This search looked for the pressure at which Si3GeO8 (P3) had a lattice parameter c of 8.735 Å, within 0.003 Å. All runs used PBEsol in Quantum ESPRESSO 7.5. Only the settings 0, 1.5, 3 and 6 GPa were accessible to the calculations.

At 0 GPa, the first calculation gave 8.755 Å. The next setting followed from physics: pressure usually shortens the lattice parameters. As the value was too high, we ran 1.5 GPa, which gave 8.741 Å. The change was in the right direction but too small, so we went on to 6 GPa and obtained 8.692 Å. With the target lying between the runs at 1.5 GPa and 6 GPa, the next setting was 3 GPa. The result was 8.726 Å. No setting met the requirement. The neighbouring settings 1.5 GPa and 3 GPa gave results on either side of 8.735 Å, and both were outside the tolerance. 1.5 GPa came closest, at 8.741 Å, and linear interpolation placed the target at roughly 2.1 GPa.